The aim is to find the pressure at which Zr2SN2 (P-3m1) has a lattice thermal conductivity at 300 K of 27.7 W/(m K) within 0.4 W/(m K), using PET-OMAD-S calculations in UPET 0.3.1. Runs are available only at 0, 2, 4 and 8 GPa.

The first run, at 4 GPa, gives 23.3 W/(m K). Since the result lies below the target and the direction of change is not yet known, a second run follows at 2 GPa: 20.9 W/(m K). From the last two runs, a straight line places the target at roughly 7.7 GPa, so the nearest available setting, 8 GPa, is run next and gives 27.6 W/(m K). This meets the target of 27.7 W/(m K) within the allowed deviation. No further runs are needed.